At which biaxial strain in the (100) plane does the mean nearest-neighbour distance of NiB (Cmcm) reach 1.868 Å, within 0.003 Å? Calculations with PBEsol in GPAW 26.7.0 answer this. Values are available at -3.6, -2.4, -1.2 and 0 %. Other settings have no entries.

At 0 %, the first run gives 1.936 Å. So far the result is too high. We know that stretching a crystal usually moves its atoms apart. This points to −1.2 %, which gives 1.913 Å. A straight line through the last two runs reaches the target at about −3.5 %. The nearest available setting is −3.6 %. It gives 1.868 Å. The result is within the tolerance, so no further run is needed.